Searching crystals that contain carbon for a crystal of given minimum direct gap

I looked for a crystal among 8 crystals that contain carbon whose minimum direct gap is 1.01 eV to within 0.09 eV, computing one at a time with rev-vdW-DF2 in VASP. The crystal structures used here were relaxed with PBEsol first. The table gives the mean atomic mass, known beforehand for all candidates.

```
candidate      mean atomic mass (u)
Ga2CS (R3m)                   45.88
CdCO3 (R-3c)                  34.48
HfSiC2 (P3m1)                 57.65
Al4C3 (R-3m)                  20.57
GeB12C2 (Cm)                  15.09
TiSiC2 (P3m1)                 24.99
SiC (P6_3mc)                  20.05
ZrSiC2 (P3m1)                 35.83
```

Among crystals that contain carbon, those with a higher mean atomic mass have mostly had a smaller minimum direct gap in earlier results. That guides which candidate to try.

The first candidate is ZrSiC2, with a minimum direct gap of 1.16 eV.

Above the target. A higher mean atomic mass is tried with Ga2CS (45.88 u), which gives 1.09 eV.

So this one matches 1.01 eV, and the search ends here.